Which of these 10 crystals of three elements reaches a longitudinal speed of sound of 2.26 km/s, within 0.08 km/s? We find out by running PBE in VASP 6.6.1 on one candidate after another. For each candidate we already know the mean atomic mass, shown in the table below.

| candidate | mean atomic mass (u) |
|---|---|
| BiVO4 (Cmmm) | 54.0 |
| Al3AsP2 (Imm2) | 36.3 |
| Cr2CdSe4 (spinel) | 76.0 |
| FeCoF4 (Cmmm) | 31.8 |
| Ba2HfO4 (I4/mmm) | 73.9 |
| LaOF (R-3m) | 58.0 |
| SrInN (P4_2/mmc) | 72.1 |
| CdSnF4 (R-3m) | 51.2 |
| CsPbI3 (cubic perovskite) | 144.2 |
| YGaO3 (R3c) | 41.3 |

For crystals of three elements, earlier results suggest a simple rule: a higher mean atomic mass mostly means a lower longitudinal speed of sound. We follow it here. First up is Cr2CdSe4, with a longitudinal speed of sound of 4.26 km/s. The value is too high. Going to a higher mean atomic mass, the next candidate is CsPbI3 at 144.2 u, giving 2.28 km/s. That is within the tolerance, so the search is over.